Using PBE in VASP, we look for the share of N replaced by C at which ZrN (rock salt) has a Drude plasma energy of 3.270 eV, give or take 0.300 eV. Runs are limited to 0, 33.3, 66.7 and 100 %, and no other setting can be chosen.

Our first setting is 66.7 %. The result is 5.274 eV.

The result lies above the target. A second run at 33.3 % is needed to find the direction, and it gives 6.678 eV.

The result moved away from the target. A run on the other side, at 100 %, gives 3.136 eV.

With that, the target is reached within the tolerance and the workflow stops.

Here is the full list of runs, kept in the same order as they were made.

```
share replaced (%)  Drude plasma energy (eV)
66.7                                   5.274
33.3                                   6.678
100                                    3.136
```